**Searching crystals that contain zirconium for a target formation energy**

Target: a formation energy of -1.979 eV/atom, within 0.100 eV/atom. Candidates: 10 crystals that contain zirconium. Method: PBEsol in VASP, one candidate per run.

The table lists the mean nearest-neighbour distance for each candidate, taken from earlier calculations.

| candidate | structure | mean nearest-neighbour distance (Å) |
|---|---|---|
| MgZrInRu | F-43m | 2.867 |
| Ba3ZrRu2O9 | P4/mmm | 2.166 |
| ZrSiO4 | P2_12_12 | 1.816 |
| Zr2TiN3 | P2_1/m | 2.183 |
| Sr2ZrTiO6 | Pmm2 | 2.079 |
| ZrHfTi2O8 | Cmm2 | 1.970 |
| ZrHf2NbO8 | P-4m2 | 2.057 |
| ZrTiO4 | Pmmm | 2.002 |
| Zr2TiMoSi8 | P2 | 2.541 |
| ZrCuO3 | R-3 | 2.041 |

Earlier results for crystals that contain zirconium show that a larger mean nearest-neighbour distance mostly goes with a higher formation energy. This guides the choice.

The search starts with ZrHf2NbO8, which gives -3.314 eV/atom. This is too low, so the next candidate has a larger mean nearest-neighbour distance: Zr2TiN3, at 2.183 Å. It gives -1.920 eV/atom. This is the crystal the search was looking for.